## Mean nearest-neighbour distance of TiO2 (I4_1/amd) as a function of biaxial strain in the (001) plane

The target is a mean nearest-neighbour distance of 1.9342 Å for TiO2 (I4_1/amd), within 0.0030 Å. I varied the biaxial strain in the (001) plane and calculated each setting with PBEsol+D3(BJ) in the unnamed plane-wave code. The settings available to me are -2, -1, 0, +1 and +2 %, and nothing in between.

The first run, at +2 %, gives 1.9488 Å.

The current value is too high. The relevant fact here is that stretching a crystal usually moves its atoms apart. Following it, the next setting is +1 %. That run gives 1.9342 Å.

This one is within the tolerance. The search is finished.